Which of the 11 crystals of space group Pm that contain germanium has a lattice parameter b within 0.020 Å of 3.643 Å? I calculated the candidates in turn with PBEsol, using CP2K 2026.2. Each candidate's mean atomic mass, which was available beforehand, is given below.

| candidate | mean atomic mass (u) |
|---|---|
| CoNi2PdSi2Ge2 | 61 |
| PdPt3Si3Ge | 106 |
| CoNi2PtGe4 | 83 |
| Ni2Pt2SiGe3 | 94 |
| Pd2Pt6Si7Ge | 103 |
| Pd4Si3Ge | 73 |
| Ni3PdSi3Ge | 55 |
| Si3GeSn2N8 | 36 |
| Pt4Si3Ge | 117 |
| Ni4Si3Ge | 49 |
| Ti2NiPtSi2Ge2 | 69 |

The choice of the next candidate is guided by earlier results for crystals of space group Pm that contain germanium, in which a higher mean atomic mass mostly coincided with a larger lattice parameter b. The first candidate is CoNi2PdSi2Ge2, with a calculated lattice parameter b of 3.352 Å. Since the result is below the target, I chose a crystal with a higher mean atomic mass, namely Ni2Pt2SiGe3 (94 u), which gave 3.613 Å. Draw a straight line through the last two points. It reaches the target at a mean atomic mass of roughly 98 u. Pd2Pt6Si7Ge, at 103 u, is the closest match left. It gives 3.605 Å. The rule of thumb failed for Pd2Pt6Si7Ge, whose result lies further from the target. Clearly the mean atomic mass is not the only influence. Since the result is below the target, I chose a crystal with a higher mean atomic mass, namely PdPt3Si3Ge (106 u), which gave 3.632 Å. That matches the target of 3.643 Å, so this crystal is the one looked for.